This page records a search for the pressure that gives KF (rock salt) a Young's modulus of 64.5 GPa, within 0.8 GPa. All runs were made with PBEsol in Quantum ESPRESSO. Runs may be carried out at 0, 5, 10 and 15 GPa, and at no other settings.

The search is started at 0 GPa, where 46.9 GPa results. Too low a value was returned by the first run, made at an extreme setting. This left settings on a single side, of which 10 GPa was taken next. It gave 62.9 GPa. The last step went the right way but not far enough, so 15 GPa is tried next. It gives 65.0 GPa. With this, the target of 64.5 GPa is met within the tolerance, and the search is ended.

A complete list of the runs described above is given in the following table, in order of execution.

```
pressure (GPa)  Young's modulus (GPa)
0                                46.9
10                               62.9
15                               65.0
```